For Ba2Pd5Pt5 (Cmmm), the biaxial strain in the (001) plane yielding a mean nearest-neighbour distance of 2.8027 Å to within 0.0005 Å is sought. PET-OMat-S calculations with UPET are used for this purpose. Only the settings -2.25, -1.5, -0.75 and 0 % were accessible to the calculations.

The first run, at 0 %, gives 2.8045 Å.

The value obtained so far was too high. Since stretching a crystal usually moves its atoms apart, the search was moved to −0.75 %, where 2.8040 Å was obtained.

A linear estimate from the last two runs places the target near −2.70 %, so the closest available setting, −2.25 %, is used next and yields 2.7906 Å.

As the target falls between the values obtained at −2.25 % and −0.75 %, the setting −1.5 % is examined, giving 2.8028 Å.

With this value, the target of 2.8027 Å is reached within the tolerance after four runs, and the search was stopped.